The task is to find a Young's modulus of 173.02 GPa, within 8.00 GPa, among 13 crystals of space group P-4m2 that contain oxygen. Candidates are calculated one at a time using MACE-MPA-0 in MACE 0.3.16. For each candidate, the volume per atom is known from earlier calculations and is shown below.

| candidate | volume per atom (Å³) |
|---|---|
| MgCdO2 | 14.5 |
| MgZnCd2O4 | 14.5 |
| MgZnO2 | 12.3 |
| Zn3CdTe2O2 | 20.5 |
| Nb2AsPO10 | 13.3 |
| ZrHfSi4Sn2O16 | 11.1 |
| La5Y3H8O8 | 14.4 |
| MgHgO2 | 15.0 |
| Al2CO | 11.3 |
| Hf4TiSi2SnO16 | 12.0 |
| Cs2K3CuTeO2 | 33.9 |
| Hf4Si2GeSnO16 | 11.9 |
| ZnCdO2 | 14.5 |

Earlier results for crystals of space group P-4m2 that contain oxygen show that those with a larger volume per atom mostly have a lower Young's modulus. This guides the choice of candidates.

The first candidate is Al2CO, and its Young's modulus comes out as 236.20 GPa.

The result exceeds the target. We move to a larger volume per atom and take MgHgO2 (15.0 Å³), which yields 69.84 GPa.

Linear estimate from the last two results: a volume per atom of about 12.7 Å³. The nearest remaining candidate, MgZnO2 at 12.3 Å³, gives 116.98 GPa.

The result falls short of the target. We move to a smaller volume per atom and take Hf4Si2GeSnO16 (11.9 Å³), which yields 196.37 GPa.

Since the value is above the target, we turn to Hf4TiSi2SnO16, with a larger volume per atom of 12.0 Å³. It returns 174.22 GPa.

The result is close enough to 173.02 GPa, and this crystal completes the search.